**Searching crystals that contain cadmium for a chosen elastic constant C12**

The aim is to find, among 8 crystals that contain cadmium, one with an elastic constant C12 of 84.8 GPa, within 2.0 GPa. Candidates are calculated one after another with SevenNet-0 in SevenNet 0.13.0. The table below gives the formation energy of every candidate, taken from earlier calculations.

| candidate | formation energy (eV/atom) |
|---|---|
| MgCd3Te2Se2 (P3m1) | -0.689 |
| Cd3PbS4 (R3m) | -0.577 |
| Cd3PbTe4 (R3m) | -0.445 |
| Ba4CdO5 (I4/mmm) | -2.221 |
| Cd3PbSe4 (R3m) | -0.580 |
| Cd2TeSe (P3m1) | -0.544 |
| YCdPd (P-62m) | -0.707 |
| MgZn2CdO4 (R3m) | -1.623 |

Earlier results for crystals that contain cadmium show that those with a higher formation energy mostly have a lower elastic constant C12. This guides the choice of the next candidate.

For a start, Cd3PbS4 is taken. Its elastic constant C12 is 40.6 GPa.

The value lies below the target, so the next candidate needs a lower formation energy. MgZn2CdO4, with -1.623 eV/atom, gives 85.0 GPa.

This crystal is the one that was looked for, and the search ends after two runs.